Among 9 crystals of space group Pmm2, one with a minimum direct gap of 3.359 eV is sought. The tolerance is 0.100 eV. Candidates are calculated one after another with PBE0 in VASP 6.6.1. Atomic positions and cells were relaxed beforehand with PBEsol.

The candidates and their known mean atomic mass are listed below.

| candidate | mean atomic mass (u) |
|---|---|
| MgHgTeSe | 107.9 |
| SnPbBi2O6 | 84.0 |
| Ba2ScTaO6 | 59.7 |
| Ba2HfTiO6 | 59.7 |
| HfPbBi2O6 | 90.0 |
| TiPbBi2O6 | 76.9 |
| Ga6Sb3AsP2 | 76.7 |
| KLaTi2O6 | 37.0 |
| ZrPbBi2O6 | 81.2 |

The choice of candidates is guided by earlier results. For crystals of space group Pmm2, those with a higher mean atomic mass mostly have a smaller minimum direct gap.

1. The search starts with MgHgTeSe. The result is 1.896 eV.
2. The target is higher than this. A lower mean atomic mass is needed. TiPbBi2O6, with 76.9 u, yields 3.348 eV.

TiPbBi2O6 meets the target with 3.348 eV. The search took two runs.